Among 15 crystals that contain platinum, we look for one with a density of 12.94 g/cm³, within 0.50 g/cm³, calculating the density with PBEsol in VASP for one candidate at a time. The mean atomic mass of each candidate is already available, as the following table shows.

| candidate | mean atomic mass (u) |
|---|---|
| LaInPt (P-62m) | 149.6 |
| PtW (Pmma) | 189.5 |
| MnCoPdPt (Pmmm) | 103.8 |
| Pt6Si2Pb (P-6) | 159.3 |
| La3Pt3Sb4 (I-43d) | 148.9 |
| FeCo2Ni2Pt3 (P4mm) | 109.5 |
| Pd2PtTe6 (R-3) | 130.4 |
| Pt3Ge (I4/mcm) | 164.5 |
| PtIr4 (I4/m) | 192.8 |
| Ni2CuPt (P3m1) | 94.0 |
| PtSb (P6_3/mmc) | 158.4 |
| PtGe3S4 (Pmmm) | 67.7 |
| Fe3Ni4Pt (R-3m) | 74.7 |
| Mn2FeNi4Pt (Pmm2) | 74.4 |
| CoNiPt2 (P2/m) | 126.9 |

For crystals that contain platinum, earlier results indicate that the density is mostly higher where the mean atomic mass is higher. We rely on this when choosing candidates.

1. First in line is Fe3Ni4Pt. Its density is 10.87 g/cm³.
2. The value lies below the target, so we move to Ni2CuPt, whose higher mean atomic mass of 94.0 u should help. It gives 12.85 g/cm³.

We find 12.85 g/cm³ for Ni2CuPt, which is within tolerance, so the search stops after two runs.